To find the pressure at which the density of SnPbBiP (R3m) comes to 6.96 g/cm³ (within 0.05 g/cm³), I ran PBE calculations in VASP. Keep in mind that calculations could only be done for 0, 1, 2, 3 and 4 GPa.

At 0 GPa, the first calculation comes out at 6.73 g/cm³. So far the result is too low, and pressure raises the density. That points to 2 GPa, and running it gave 7.29 g/cm³. The last two results, joined by a straight line, hit the target at roughly 0.8 GPa. So next is 1 GPa, giving 6.98 g/cm³. That matches 6.96 g/cm³ within tolerance, so the search is done.